**A search among crystals of two elements for a given product of resistivity and mean free path**

Among 9 crystals of two elements, the target is a product of resistivity and mean free path of 12.7 ×10⁻¹⁶ Ω m² to within 0.2 ×10⁻¹⁶ Ω m². Calculations use PBEsol in Quantum ESPRESSO and treat one candidate at a time. Earlier calculations give the volume per atom of each candidate, listed below.

```
candidate,volume per atom (Å³)
TiAl2 (P-3m1),16.3
PdPt (P4/mmm),14.7
NiRu2 (fluorite),14.1
LaAl4 (I4/mmm),20.7
ScPt (CsCl type),17.3
RhRu (WC type),13.4
CuIr (P4/mmm),12.8
TaW2 (Fmmm),16.2
HfB (rock salt),13.8
```

Among crystals of two elements, a larger volume per atom has mostly gone with a larger product of resistivity and mean free path in earlier results, and the search uses this as a guide.

The search begins with NiRu2, which gives 4.3 ×10⁻¹⁶ Ω m².

The result falls short of the target. Moving to a larger volume per atom, we take ScPt (17.3 Å³), which gives 7.1 ×10⁻¹⁶ Ω m².

Too low. Next is LaAl4, whose volume per atom is larger at 20.7 Å³. Result: 12.6 ×10⁻¹⁶ Ω m².

This crystal meets the target of 12.7 ×10⁻¹⁶ Ω m², and the search stops here.